**CsRbHf2Cu2N4 (I-42m): biaxial strain in the (001) plane required for a target density**

The biaxial strain in the (001) plane is sought at which CsRbHf2Cu2N4 (I-42m) has a density of 6.535 g/cm³, within 0.007 g/cm³, using calculations with optB88-vdW in CP2K 2026.2. Calculations are available only at 0, +0.5, +1 and +1.5 %.

The search starts at +1.5 %, which gives 6.436 g/cm³. The value so far is too low. Since stretching a crystal usually lowers its density, the next setting is +0.5 %, which gives 6.534 g/cm³. This lies within the tolerance, and the search ends after two runs.